Selecting among crystals that contain hafnium by band gap

Task: find which of 13 crystals that contain hafnium has a band gap of 0.41 eV, within 0.04 eV. Band gap is calculated one candidate at a time with optB88-vdW in SIESTA. Geometries come from an earlier relaxation with PBE+D3(BJ). Known mean atomic mass for all candidates is listed below.

| candidate | structure | mean atomic mass (u) |
|---|---|---|
| Hf2SeS3 | P3m1 | 88.69 |
| HfTaSe2S2 | P3m1 | 96.92 |
| HfS3 | P2_1/m | 68.67 |
| HfSnSe2S2 | Pm | 86.54 |
| HfSnSe2S2 | P3m1 | 86.54 |
| HfTaVTe6 | P3m1 | 130.66 |
| ZrHfSnS6 | P3m1 | 64.53 |
| Hf5Se3S7 | P3m1 | 90.25 |
| HfTaVSe6 | P3m1 | 98.25 |
| Hf4Se5S3 | Cm | 100.42 |
| HfSn3Se8 | P-3m1 | 97.20 |
| HfZnAl2O6 | P-3m1 | 39.38 |
| HfVPtTe6 | P3m1 | 132.23 |

Earlier results for crystals that contain hafnium mostly pair a higher mean atomic mass with a smaller band gap. The next candidate is chosen on that basis. HfVPtTe6 is calculated first and gives 0.00 eV. To raise the value, Hf4Se5S3 (mean atomic mass 100.42 u, so lower) is tried: 0.42 eV. That meets the target within the tolerance. This crystal is the one sought, and the search ends here.